Search among 12 films that contain silicon for a minimum direct gap of 2.7 eV (tolerance 0.1 eV). Each candidate run separately, PBEsol in VASP 6.6.1.

Candidates with their mean nearest-neighbour distance, as calculated before:

| candidate | crystal structure | film | mean nearest-neighbour distance (Å) |
|---|---|---|---|
| ZnSiSbAs(11-20) | – | 8 Å, As at the surface | 2.40 |
| HfSiC2(11-20) | P3m1 | 10.1 Å | 1.91 |
| SnSiO4(100) | I-4 | 8.0 Å | 1.68 |
| TiSiO4(010) | Pmc2_1 | 15.3 Å | 1.66 |
| Mg2HgSi3N6(110) | – | 10 Å, Hg at the surface | 1.79 |
| Sc2Si2O7(110) | C2/m | 10.1 Å | 1.71 |
| Cu2SiSeS2(010) | Imm2 | 11.0 Å | 2.18 |
| Si2CN4(100) | Aea2 | 11.0 Å | 1.48 |
| LiInSi2O6(001) | C2/c | 5.1 Å | 1.69 |
| Si2SO3(0001) | – | 7 Å, S at the surface | 1.67 |
| CaLi4MgSi2(11-20) | R3m | 11.2 Å | 2.61 |
| SiGeN2O(001) | P2_1 | 19.2 Å | 1.70 |

Guide for the search: in earlier results for films that contain silicon, minimum direct gap mostly falls as mean nearest-neighbour distance rises, a larger mean nearest-neighbour distance going with a smaller minimum direct gap.

Began with Sc2Si2O7(110), which gives 4.3 eV. Above target, so larger mean nearest-neighbour distance next: Cu2SiSeS2(010), mean nearest-neighbour distance 2.18 Å, gives 0.4 eV. Estimate by straight line: mean nearest-neighbour distance ≈ 1.90 Å. Next HfSiC2(11-20) (1.91 Å): 1.4 eV. To bring the result up, Mg2HgSi3N6(110) is calculated next, with a smaller mean nearest-neighbour distance of 1.79 Å. It gives 2.3 eV. End of search, no crystal found. Bounds on mean nearest-neighbour distance implied by the results and the guiding rule: 1.71 Å to 1.79 Å. No untried candidate lies inside these bounds. Closest: Mg2HgSi3N6(110) (2.3 eV).